We look for the strain along [100] under uniaxial stress that brings the density of Y4AlPd4Bi (P4/m) to 7.596 g/cm³ (tolerance 0.006 g/cm³), calculating with PBE in VASP. Only a fixed set of settings can be run here: -3, -1.5, 0, +1.5 and +3 %.

The search begins at 0 %, with a result of 7.559 g/cm³. We are too low at the moment. Since stretching a crystal usually lowers its density, -3 % is the sensible next step. It comes out at 7.624 g/cm³. A linear estimate from the last two points puts the target near -1.7 %. We run the closest available setting, -1.5 %, and get 7.593 g/cm³. Good enough. The search is finished.